**Finding the biaxial strain in the (0001) plane that gives LiNb2AgO6 (R3) a target volume per atom**

Calculations with PET-OMAD-S in UPET 0.3.1 are used to find out at which biaxial strain in the (0001) plane the volume per atom of LiNb2AgO6 (R3) equals 12.60 Å³, to within 0.03 Å³. Calculations are possible at 0, +1.2, +2.4 and +3.6 %. Settings in between these values are not covered.

The starting point is 0 %, and the result there is 12.08 Å³.

Because stretching a crystal usually gives it more volume, and the value so far is too low, the workflow moves to +2.4 %. This run gives 12.39 Å³.

From the last two runs, a linear estimate puts the target at about +4.0 %. The run is made at +3.6 %, the nearest available setting, and gives 12.59 Å³.

With this result inside the tolerance, the workflow stops, having used three runs in total.